Among 17 crystals of space group Cm, the aim is one with a band gap of 0.8 eV, within 0.1 eV. Candidates are calculated one after another with LDA in Quantum ESPRESSO 7.5. The structures used here were relaxed beforehand with PBE. For every candidate, the mean atomic mass is known in advance:

```
candidate	mean atomic mass (u)
Ta2O5	63.13
Sc2AlIn3N6	45.45
Si3Ge5	55.93
Al2GaInO6	33.45
Rb6AlGaO6	50.39
Y2Sc3InSb6	96.50
HfSi2SnO8	40.11
Ga4Sb2AsP	78.54
In2Cd3SiO8	51.64
Cd2CuGeO4	53.12
Rb6AlInO6	53.61
Rb6AlTlO6	60.01
Y2GeSnO7	43.74
Cd2Hg2Te3Se	135.97
HfSiGeSnO8	43.83
Sc2AlGaIn2N6	41.69
Y2ScInN4	49.20
```

In earlier results for crystals of space group Cm, the band gap was mostly smaller where the mean atomic mass was higher. I took this as the guide for the search. In2Cd3SiO8 comes first. The calculation gives 0.3 eV. Too low. I moved to a lower mean atomic mass with HfSi2SnO8 (40.11 u), which gives 2.7 eV. The linear estimate from the last two results is a mean atomic mass of about 49.24 u. The closest remaining candidate is Y2ScInN4, at 49.20 u, giving 0.9 eV. This is the crystal I was looking for, so the search ends here.